## Selection of crystals that contain hafnium by mean nearest-neighbour distance

Among 9 crystals that contain hafnium, one with a mean nearest-neighbour distance of 2.2823 Å, within 0.0200 Å, was sought. Candidates were calculated one after another with MACE-MPA-0, using MACE 0.3.16. Below, the already known mean atomic mass is listed for every candidate.

<table>
<tr><th>candidate</th><th>structure</th><th>mean atomic mass (u)</th></tr>
<tr><td>HfCo2Cu</td><td>P3m1</td><td>90.0</td></tr>
<tr><td>HfTaVSi6</td><td>P2</td><td>64.3</td></tr>
<tr><td>HfSi2GePb2N8</td><td>Cm</td><td>59.6</td></tr>
<tr><td>HfTaSi2</td><td>Pmmn</td><td>103.9</td></tr>
<tr><td>Zr3HfC2N2</td><td>Cmmm</td><td>63.0</td></tr>
<tr><td>ZrHf3O8</td><td>C2/m</td><td>62.9</td></tr>
<tr><td>HfNbAl4C5</td><td>R3m</td><td>39.9</td></tr>
<tr><td>BaSrZrHfO6</td><td>P4_2/mmc</td><td>59.1</td></tr>
<tr><td>KLaHf2O6</td><td>Fm-3m</td><td>63.1</td></tr>
</table>

The choice of candidates followed earlier results for crystals that contain hafnium, in which a higher mean atomic mass mostly came with a larger mean nearest-neighbour distance. For the first candidate, HfTaSi2, the result was 2.6292 Å. A candidate with a lower mean atomic mass was needed because the result was too high. HfTaVSi6, with 64.3 u, gave 2.5414 Å. Too high. The search moved to a lower mean atomic mass and chose HfNbAl4C5, at 39.9 u, which gave 2.0687 Å. To raise the value, BaSrZrHfO6 was calculated next, its mean atomic mass being 59.1 u and thus higher. The result was 2.2656 Å. With this result the crystal sought was found, and no further candidates were calculated.